Finding a crystal with a set volume per atom among crystals that contain silicon

Using PBEsol in VASP, calculate the volume per atom of 11 crystals that contain silicon one by one until one comes to 13.057 Å³ within 0.200 Å³. The table gives the mean atomic mass of every candidate, already known before the search.

```
candidate          mean atomic mass (u)
NiPtSiGe (Pmc2_1)                    89
Hf3Ni2Si3 (Cmcm)                     92
ZrHfCo3NiSi4 (P2)                    62
HfTiSi2 (Pmmm)                       71
ZrHfSi3Ge (Cm)                       71
Ta2Si3Ge3C2 (R3m)                    69
ZrTa3Si4 (Pmm2)                      93
SiGe2Sn3N8 (C2)                      46
Co4SiGe3 (Cm)                        60
NiRu3Si3Ge (Pm)                      65
Si5Ge4Pb3C4 (Pm)                     69
```

Within crystals that contain silicon, earlier results suggest that a higher mean atomic mass mostly means a larger volume per atom. Candidates picked with that in mind.

1. First candidate: Co4SiGe3, volume per atom 12.544 Å³.
2. That is below the target. Moved to a higher mean atomic mass with NiRu3Si3Ge, at 65 u. Result: 13.274 Å³.
3. A straight line through the last two results puts the target at a mean atomic mass of about 64 u. Nearest of those left is ZrHfCo3NiSi4, at 62 u, and it gives 13.120 Å³.

This crystal meets the target of 13.057 Å³. Search ended after three runs.